Goal: find the biaxial strain in the (0001) plane at which the maximum zone-centre phonon frequency without LO shift of Cd2AsCl (P3m1) equals 229.24 cm⁻¹ to within 1.00 cm⁻¹. Method: PBE calculations in GPAW 26.7.0. Runs can be done at -3.6, -2.4, -1.2 and 0 %, and at no other setting.

The first setting tried is 0 %, which gives 198.95 cm⁻¹.

The result of the first run, made at the edge of the range of settings, was below the target. This leaves settings on one side only. Of these, -1.2 % is run next, with the result 218.71 cm⁻¹.

A linear estimate from the last two runs puts the target near -1.8 %. We use the closest available setting, -2.4 %. It gives 229.55 cm⁻¹.

The value is close enough to the target of 229.24 cm⁻¹, so no further run is needed.